This search runs through 10 crystals that contain nickel to find a transverse speed of sound of 1.13 km/s, allowing 0.09 km/s. Calculations with SevenNet-0 in SevenNet 0.13.0 are done for one crystal at a time. For each candidate, the volume per atom is already available from previous calculations.

| candidate | volume per atom (Å³) |
|---|---|
| NiTe (NiAs type) | 18.5 |
| Fe8Ni3Cu (P-3m1) | 11.6 |
| TiNiSi (P-62m) | 13.1 |
| Fe2NiPt (P3m1) | 12.3 |
| Co2Ni3Pd3Ge8 (Pm) | 14.6 |
| Ti2CoNi2Si4 (P3m1) | 13.8 |
| Cs2Ni2PdSe4 (C2/m) | 28.5 |
| HfCo2NiSi4 (Pm) | 13.3 |
| Fe3NiB4 (Pm) | 7.9 |
| NiSiGe (P4/mmm) | 14.5 |

In earlier results for crystals that contain nickel, the volume per atom and the transverse speed of sound mostly move in opposite directions: a larger volume per atom comes with a lower transverse speed of sound. The search uses this.

1. For the first candidate, Ti2CoNi2Si4, the calculated transverse speed of sound is 1.71 km/s.
2. To bring the value down, a candidate with a larger volume per atom is taken: NiTe, at 18.5 Å³. The result is 1.18 km/s.

The result matches the target of 1.13 km/s within the tolerance. This crystal is the one looked for.